I searched for the shear strain between [110] and [001] at which the calculated Fermi velocity of TaAg (P4/nmm) equals 4.06 ×10⁵ m/s within 0.02 ×10⁵ m/s. All runs used PBEsol in VASP. Only a fixed set of settings could be run, namely 0, +1.5, +3 and +4.5 %.

The first run, at +3 %, gave 4.09 ×10⁵ m/s. The value was too high. Since one run alone does not indicate the direction, a second run followed at +4.5 %, giving 4.01 ×10⁵ m/s. The search ended without a match. The target of 4.06 ×10⁵ m/s falls between the results for the neighbouring settings +3 % and +4.5 %, but both lie outside the tolerance. I report +3 % as the closest, at 4.09 ×10⁵ m/s, and linear interpolation places the target near +3.6 %.